The share of Zr replaced by Hf at which BaZrO3 (cubic perovskite) reaches a chosen density

This section determines the share of Zr replaced by Hf for which BaZrO3 (cubic perovskite) attains a density of 7.14 g/cm³, to within 0.08 g/cm³, using MACE-MPA-0+D3(BJ) calculations in MACE. For this question, the available settings are 0, 25, 50 and 75 %. Runs at any setting in between cannot be made.

Starting at 25 %, the calculation returns 6.59 g/cm³. The result so far is too low, but with only one point the direction of change is not yet known. A second run at 50 % gives 7.14 g/cm³. This is within the tolerance, and the search ends here after two runs.